The mean nearest-neighbour distance of AlGa7P8 (P-4m2) depends on the biaxial strain in the (001) plane. The aim is a value of 2.3454 Å, within 0.0020 Å. The runs use r2SCAN+D3(BJ) in the unnamed code. Calculations are available only at -2.4, -1.2, 0, +1.2 and +2.4 %.

A first calculation at +1.2 % yields 2.3619 Å.

A result that is too high calls for a change of setting. The change is chosen because stretching a crystal usually moves its atoms apart. 0 % is taken next. It yields 2.3515 Å.

A straight line through the last two runs reaches the target at about -0.7 %. The nearest available setting is -1.2 %. It gives 2.3410 Å.

Between -1.2 % and 0 % there is no further setting. Their results enclose the target of 2.3454 Å. Neither lies within the tolerance. -1.2 % is closest, with 2.3410 Å. The target would be reached at about -0.7 % on a straight line.